This brief searches 11 crystals of space group P6_3/mmc for a volume per atom of 14.5 Å³ within 0.2 Å³. Candidates are calculated one by one with PET-MAD-S 1.6 in UPET 0.3.1.

Listed below is the mean atomic mass of each candidate, known beforehand.

```
candidate  mean atomic mass (u)
BeCuAs                    49.16
Ti2InN                    56.14
Sn2SN2                    59.50
GaAuO2                    74.67
Pd2Ge                     95.16
LiAg3                     82.64
MgMoN2                    37.07
V2AlC                     35.22
Zr2RuSi                   77.90
Zr2RuN                    74.38
YAlO3                     32.78
```

The choice is guided by earlier results for crystals of space group P6_3/mmc: where the mean atomic mass is higher, the volume per atom is mostly larger too.

A first calculation, for Zr2RuSi, gives 19.1 Å³.

Above target. Next is MgMoN2, whose mean atomic mass is lower, at 37.07 u. It returns 9.6 Å³.

Drawing a straight line through the last two points gives a mean atomic mass of roughly 58.13 u. Nearest among the rest is Sn2SN2 (59.50 u), yielding 14.9 Å³.

By a linear estimate, the target corresponds to a mean atomic mass of about 57.81 u. Of the remaining candidates, Ti2InN is closest at 56.14 u. Its result is 14.4 Å³.

The result for Ti2InN, 14.4 Å³, meets the target of 14.5 Å³.